**Finding the thickness of a film with (11-20) faces that gives TaWN2 (P3m1) a target work function**

The target here is a work function of 3.91 eV for TaWN2 (P3m1), accepted within 0.01 eV. Runs at different values of the thickness of a film with (11-20) faces are calculated with PBEsol in Quantum ESPRESSO 7.5 until one meets it. Only the settings 4.5, 6.1, 7.6 and 9.1 Å can be computed.

The starting point is 9.1 Å, and the result there is 4.24 eV.

With the first run at the edge of the available settings already too high, the search can only continue in one direction. It proceeds to 6.1 Å, where the result is 3.91 eV. This result is within the tolerance, so the search ends here.